We wish to determine the biaxial strain in the (001) plane that brings the in-plane stress of TiTaNbC3 (I4mm) to -13.90 GPa, to within 1.00 GPa. The calculations are made in VASP with LDA. In the present case, a calculation can be run at -1.6, -0.8, +0.8 and +1.6 % only.

A first calculation is made at +1.6 %. The result is 11.57 GPa.

The current value is too high. From physics we expect the following: more stretching needs more tensile stress. Following this, we continue with +0.8 % and obtain 6.03 GPa.

If we draw a straight line through the last two runs, it meets the target at roughly -2.08 %. We therefore take the nearest available setting, -1.6 %, and obtain -14.09 GPa.

With this result the target is met within the tolerance. In total the search required three runs.

All of the calculations described above are gathered below, listed in the order in which they were made.

```
strain (%)  in-plane stress (GPa)
1.6                         11.57
0.8                          6.03
-1.6                       -14.09
```